Here we look for a crystal with a mean nearest-neighbour distance of 2.13 Å, within 0.03 Å, among 15 crystals of space group P-3m1. One candidate at a time is calculated with PET-OMat-S using UPET 0.3.1.

The mean atomic mass of each candidate is already known, as listed in the table below.

```
candidate	mean atomic mass (u)
NaAgB2C2	29.4
ScAlN2	25.0
SrSn2P2	77.4
Mn9Cu3C2N	48.2
Fe3Co2Pt	80.1
SrCd2P2	74.9
Cs2CrAgCl6	63.8
SrAg2Te2	111.7
Mg3TeSe2	59.7
TaMoC2	75.2
Ta2Nb4C3	85.5
HfW2Mo3N6	76.5
NaIrS2	69.8
K4PdPtC4	50.6
Co5AuSn6	100.3
```

Among crystals of space group P-3m1, those with a higher mean atomic mass have mostly shown a larger mean nearest-neighbour distance in earlier results. That rule guides the choice here.

As a first try, Mg3TeSe2 gives 2.81 Å.

That is too high, so next is a crystal with a lower mean atomic mass: ScAlN2, at 25.0 u. It gives 2.14 Å.

Here we have found the crystal we wanted, after two runs.